The task: find one of 9 crystals of three elements whose minimum direct gap is 1.47 eV, within 0.08 eV. We calculate candidates one by one with rVV10 in the unnamed code. For each candidate, earlier calculations provide the mean nearest-neighbour distance. We list these values below.

```
candidate  structure  mean nearest-neighbour distance (Å)
H8SeC9        P2_1/c                                1.208
GeSnS3        P2_1/c                                2.343
FeC5O5          C2/c                                1.213
H3C4S         P2_1/c                                1.205
Ga8Se5S3        P3m1                                2.456
H2C3S2        P2_1/c                                1.317
H4C8N            P-1                                1.178
H8C9S         P2_1/c                                1.199
Sn4TeS7         P3m1                                2.659
```

Among crystals of three elements, a larger mean nearest-neighbour distance mostly goes with a smaller minimum direct gap, as earlier results show. This guides our next pick. We start with H3C4S. The result is 2.52 eV. We need a lower value, so we move to a larger mean nearest-neighbour distance. GeSnS3 has 2.343 Å and gives 1.44 eV. This is the crystal we are looking for, so the search ends.